This section follows a search for the biaxial strain in the (0001) plane at which the band gap of Al2O3 (R-3c) equals 8.360 eV within 0.030 eV, using HSE06@PBE in GPAW 26.7.0. The atomic positions and cell shapes had already been relaxed with PBE before the present calculations. We cannot choose the setting freely, because runs are possible only at -3.6, -2.4, -1.2 and 0 %.

The search begins at 0 %, where the value is 7.686 eV. Since the first run, made at the end of the range, gave a value that was too low, every setting that could raise it lies on the same side. We take −2.4 % next and find 8.166 eV. The linear estimate from the last two runs is about −3.4 %. The nearest available setting is −3.6 %, and there the value is 8.352 eV. This is within the tolerance of the target, so the search ends here.